We search 12 crystals of space group Cm for a maximum zone-centre phonon frequency without LO shift of 186 cm⁻¹, within 30 cm⁻¹. Each candidate needs its own calculation. These use PET-MAD-S 1.6 in UPET 0.3.1. The mean nearest-neighbour distance of each candidate was calculated earlier. The next table gives these values.

<table>
<tr><th>candidate</th><th>mean nearest-neighbour distance (Å)</th></tr>
<tr><td>Mg2Zn3Te4S</td><td>2.5589</td></tr>
<tr><td>Ge3C</td><td>2.1060</td></tr>
<tr><td>AlGaSbN</td><td>2.0975</td></tr>
<tr><td>PtSnTe2S2</td><td>2.5533</td></tr>
<tr><td>Y2Al3BN6</td><td>1.8306</td></tr>
<tr><td>TiTaCN</td><td>2.1482</td></tr>
<tr><td>PtGe4Te3Se2</td><td>2.7039</td></tr>
<tr><td>Zr2HfTiSi8</td><td>2.5344</td></tr>
<tr><td>SnPb5Se3S3</td><td>2.9830</td></tr>
<tr><td>Ti5WC3</td><td>2.0922</td></tr>
<tr><td>W3Si5Ge</td><td>2.5922</td></tr>
<tr><td>LaAl2GaSb4</td><td>2.7098</td></tr>
</table>

We know something about crystals of space group Cm from earlier results. When their mean nearest-neighbour distance rises, their maximum zone-centre phonon frequency without LO shift mostly falls. So a candidate with a larger mean nearest-neighbour distance likely has a lower maximum zone-centre phonon frequency without LO shift.

W3Si5Ge is calculated first. Its maximum zone-centre phonon frequency without LO shift is 430 cm⁻¹. The last result is too high. We therefore try SnPb5Se3S3, whose mean nearest-neighbour distance of 2.9830 Å is larger. This gives 210 cm⁻¹. This crystal meets the tolerance. The search ends after two runs.